### Tuning HgRhPb4 (I422) to a target volume per atom by way of the strain along [100] under uniaxial stress

Goal: find the strain along [100] under uniaxial stress at which the volume per atom of HgRhPb4 (I422) reaches 24.58 Å³, within 0.01 Å³. Calculations with PET-OMAD-S in UPET answer this. The settings open to us are limited to -0.75, 0, +0.75 and +1.5 %.

Run one is at 0 % and gives 24.53 Å³. Stretching a crystal usually gives it more volume. With the current value too low, that points to +1.5 %, which gives 24.64 Å³. The last two runs give a linear estimate of about +0.68 %. Nearest available: +0.75 %, with 24.58 Å³. Target reached within the tolerance after three runs, so no further runs are needed.